## Memo: formation energy requirement and candidate selection among crystals that contain aluminium

This memo reports a search among 11 crystals that contain aluminium for one with a formation energy of -0.919 eV/atom, to within 0.100 eV/atom. Candidates are calculated one after another with MACE-MPA-0 using MACE 0.3.16.

From earlier calculations, the volume per atom of each candidate is:

| candidate | structure | volume per atom (Å³) |
|---|---|---|
| Ce2AlRuO6 | I4/m | 11.564 |
| CaAl6 | Pm-3m | 33.366 |
| Sc2Nb2AlGa3Sb4 | Cm | 20.029 |
| Al2Ga6As7P | P3m1 | 23.290 |
| MgAl7 | P-6m2 | 17.176 |
| AlGaAsP | R3m | 22.091 |
| MnAl5Co2Ni2 | P4/mmm | 12.050 |
| TiAl2BiO6 | R32 | 10.369 |
| AlP3O9 | Cc | 12.196 |
| Li4AlAgPd2 | R-3m | 14.201 |
| AlPd | P2_13 | 14.623 |

Earlier results for crystals that contain aluminium show that those with a larger volume per atom mostly have a higher formation energy. This guides the choice of candidates.

1. A first calculation for Sc2Nb2AlGa3Sb4 returns -0.294 eV/atom.
2. That is too high, so a crystal with a smaller volume per atom is next: AlPd, with a volume per atom of 14.623 Å³. It gives -0.917 eV/atom.

Target of -0.919 eV/atom met. This crystal is the one the search was after.